# Finding a suitable volume per atom among crystals of space group I-4m2

Which of 16 crystals of space group I-4m2 has a volume per atom of 32.15 Å³, within 0.80 Å³? The volume per atom was calculated for one candidate at a time with SevenNet-l3i5 in SevenNet.

The known mean atomic masses of the candidates are as follows.

```
candidate    mean atomic mass (u)
MgGaIn2                     80.92
In3SbAs2                   102.68
CdHg4Te5                   155.28
YNbO4                       40.97
Al2GaSbAs2                  65.88
LaTaGe2O8                   49.43
TiSi                        37.98
VGaSi2O8                    25.40
SiGe5                       65.21
Al3Ga2In2P7                 47.63
Al2InSb3                    89.01
MgZn2Se3                    65.33
BaCoCuAs2                   81.93
Ag2PdSiO4                   51.78
SiPb                       117.64
ErTaO4                      68.70
```

The selection is guided by earlier results for crystals of space group I-4m2: in these, a higher mean atomic mass mostly goes with a larger volume per atom.

The value obtained for Al3Ga2In2P7, the starting candidate, is 22.37 Å³.

To raise the result, a candidate with a higher mean atomic mass is needed. Al2InSb3, at 89.01 u, gives 32.29 Å³.

This crystal meets the target within the tolerance and is the one sought.